Which of 12 crystals of space group Fmm2 has a shear modulus of 35.16 GPa, within 1.00 GPa? The shear modulus is calculated for one candidate at a time with PBEsol in VASP 6.6.1.

The following table gives the formation energy of the candidates, as obtained in earlier calculations.

| candidate | formation energy (eV/atom) |
|---|---|
| Mg6SbAs2P | -0.50 |
| Cs2SnBr3Cl3 | -1.50 |
| AlGaIn2As2P2 | -0.29 |
| Al2Ga2Sb3As | -0.16 |
| Ga2Ag2TeSe3 | -0.33 |
| Na4Mg2Se3S | -1.06 |
| Si2GeSn | 0.17 |
| Cs2TeBr3Cl3 | -1.32 |
| Si3Sn | 0.19 |
| Al2GaInSb2As2 | -0.19 |
| GaAgHg2Se2S2 | -0.32 |
| Si3Ge2C3 | 0.29 |

Earlier results for crystals of space group Fmm2 show that those with a higher formation energy mostly have a higher shear modulus. The next candidate is chosen with this in mind.

Starting with Ga2Ag2TeSe3, the calculated shear modulus is 17.52 GPa. Since the value is too low, a candidate with a higher formation energy is chosen next. This is Si3Sn, whose formation energy is 0.19 eV/atom, and its result is 35.80 GPa. With this result inside the tolerance, the crystal is identified, and the workflow stops after two runs.